# Selection from films with (100) faces that contain oxygen on the basis of electron affinity

We require a crystal, from 17 films with (100) faces that contain oxygen, whose electron affinity is 2.7 eV (tolerance 0.1 eV). Each candidate is calculated in turn with GPAW at the PBE0@PBE level. Before these calculations, all structures had been relaxed using PBEsol.

For each candidate, the band gap from previous calculations is tabulated below.

```
candidate,crystal structure,film,band gap (eV)
Zr3S2O4(100),–,"8 Å, S at the surface",3.229
LaSbO4(100),Pbcn,8.1 Å,4.945
GeO2(100),P4_12_12,10.0 Å,5.885
BaSeO3(100),P2_1/m,8.9 Å,5.890
Y2Si3N4O3(100),P-42_1m,3.8 Å,4.613
GeSnO4(100),P-42_1m,9.2 Å,4.048
Si2Ge2SbN3O2(100),–,"10 Å, Sb at the surface",2.730
GaPO4(100),I-4,4.9 Å,5.689
HfMoO5(100),Pmn2_1,9.6 Å,3.945
ZrO2(100),P2_1/c,10.1 Å,6.126
Zr3Se2O4(100),–,"8 Å, Se at the surface",3.774
GaInO3(100),C2/m,19.1 Å,4.100
Hf3SiO8(100),Cmmm,9.9 Å,4.458
ZrSiO4(100),I4_1/amd,9.9 Å,7.082
ZrHfO4(100),Pmmn,7.1 Å,6.158
AlNO4(100),P2_1,3.9 Å,7.935
HfO2(100),Pca2_1,10.4 Å,6.701
```

Past results for films with (100) faces that contain oxygen suggest that a larger band gap mostly means a smaller electron affinity, and this is used to guide the search.

First candidate: GaPO4(100), giving an electron affinity of 4.3 eV. Since the value is too high, the search moves to a larger band gap and takes ZrSiO4(100) (7.082 eV), which yields 2.0 eV. From the last two results, a linear estimate puts the target at a band gap of roughly 6.658 eV. Among those left, HfO2(100) is nearest with 6.701 eV. It yielded 2.1 eV. The value falls short of the target. We therefore moved to ZrO2(100), whose band gap is smaller at 6.126 eV, and obtained 2.7 eV. That is within tolerance. ZrO2(100) gives 2.7 eV against a target of 2.7 eV, found in four runs.